### Looking among films that contain selenium for a set electron affinity

The search covers 9 films that contain selenium, looking for an electron affinity of 4.643 eV give or take 0.040 eV. Each candidate is calculated in turn, with LDA in the unnamed code. Earlier calculations give the band gap of each candidate, as listed below.

```
candidate	crystal structure	film	band gap (eV)
ZnCdTeSe(11-20)	R3m	10.5 Å	1.2
ZnCd2Te2Se(010)	Imm2	10.9 Å	1.0
ZnHg2Te2Se(010)	–	13 Å, Se at the surface	0.4
In4Se3(100)	Pnnm	12.1 Å	0.2
ZnCdSe2(11-20)	P3m1	4.1 Å	2.3
Cd2HgSeS2(010)	Cm	6.2 Å	1.3
Sc2SeS2(100)	I-4m2	3.8 Å	1.4
Te5Se(100)	C2	11.8 Å	0.6
Bi2SeO2(100)	I4/mmm	7.7 Å	1.4
```

Earlier results for films that contain selenium show that those with a larger band gap mostly have a smaller electron affinity. This guides the choice here, though the rule is drawn from films that contain selenium only.

The first candidate is ZnCd2Te2Se(010), with an electron affinity of 4.294 eV. Since the value is too low, ZnHg2Te2Se(010) is chosen for its smaller band gap of 0.4 eV. Its result is 4.823 eV. Linear estimate from the last two results: a band gap of about 0.6 eV. The closest remaining candidate is Te5Se(100), at 0.6 eV. It gives 4.676 eV. Having found the crystal that meets the target, the search stops after three runs.